**Biaxial strain in its plane required for a target mean nearest-neighbour distance of MoSeS (single layer)**

The biaxial strain in its plane is sought at which MoSeS (single layer) has a mean nearest-neighbour distance of 2.438 Å within 0.002 Å. Each run is a Stillinger-Weber calculation in LAMMPS 22 Jul 2025. Settings other than -1, 0, +1 and +2 % are not available.

The first run, at -1 %, gives 2.425 Å. With the value too low and given that stretching a crystal usually moves its atoms apart, the next run uses +1 %. It gives 2.449 Å. The last two runs, joined by a straight line, reach the target at about +0.1 %. The run at 0 %, the nearest setting, yields 2.437 Å. The result is within the tolerance, so the search stops here, after three runs.